To identify which of 10 crystals that contain cobalt had a volume per atom of 15.01 Å³ within 0.20 Å³, the candidates were calculated individually with PET-OMat-S in UPET 0.3.1. The following table gives the mean atomic mass of each candidate, which was known before the search began.

```
candidate,structure,mean atomic mass (u)
CoRuSi2,P2_1,54.04
CoAg2Au,Pmm2,117.91
V2CoIrSi8,R3m,48.14
CoCuSe2,P3m1,70.11
VCo,CsCl type,54.94
Nb3CoNi4Si4,Pm,57.06
CoCuPt,half-Heusler,105.85
CoNiPdIrSi8,R3m,53.41
NbCoNiRu,Pmmm,77.90
ScTaFeCo,P4mm,85.17
```

Among crystals that contain cobalt, a higher mean atomic mass had been found mostly to go with a larger volume per atom in earlier results. The search made use of this trend.

Starting with NbCoNiRu, the calculation gave 13.18 Å³.

To raise the result, a candidate with a higher mean atomic mass was selected, namely ScTaFeCo (85.17 u). It gave 14.89 Å³.

With this result the search was complete, as the crystal met the target.